This section searches 9 crystals that contain scandium for an effective electron mass of 0.358 mₑ, with a tolerance of 0.006 mₑ. The calculations use r2SCAN in VASP 6.6.1 and proceed candidate by candidate. A separate relaxation with LDA supplied the crystal structures. For each candidate, the minimum direct gap is already known from previous calculations. The table below shows these values.

\begin{tabular}{lrr}
\hline
candidate & structure & minimum direct gap (eV) \\
\hline
Sc2Cd3SiO8 & Cm & 1.702 \\
YSc3InN5 & Cm & 1.661 \\
Sc2SeS2 & I-4m2 & 0.832 \\
YScIn2N4 & P2/m & 2.693 \\
LaScAlBiO6 & R3 & 3.412 \\
YScAl2N4 & P2/m & 1.079 \\
LaLuScAlO6 & R3 & 5.275 \\
LaScAlInO6 & R3 & 3.728 \\
La2Sc2InN5 & C2/m & 1.289 \\
\hline
\end{tabular}

In earlier results for crystals that contain scandium, the minimum direct gap and the effective electron mass mostly rise together, so a larger minimum direct gap points to a larger effective electron mass. This rule informs the choice.

A first calculation for La2Sc2InN5 gives an effective electron mass of 0.394 mₑ. This is too high, so a crystal with a smaller minimum direct gap comes next. It is YScAl2N4, with a minimum direct gap of 1.079 eV, and it gives 0.358 mₑ. This lies within the tolerance. This crystal is the one that was sought.